Target: a band gap of 3.847 eV for AlAsO4 (P3_121), within 0.007 eV, set by biaxial strain in the (0001) plane. Runs use PBE in CP2K. Geometries come from a prior relaxation with PBEsol. The accessible settings are limited to 0, +1.5, +3 and +4.5 %.

A first run at 0 % yields 3.945 eV. With the first run at an extreme setting giving too high a value, the search can continue on one side only. It continues with +1.5 %, which gives 3.901 eV.

By a straight line through the last two results, the target lies at about +3.3 %. Run at the nearest setting, +3 %: 3.852 eV. The target 3.847 eV is met within the tolerance, which ends the search after three runs.

The table lists every run above in the order in which it was made.

```
strain (%)  band gap (eV)
0                   3.945
1.5                 3.901
3                   3.852
```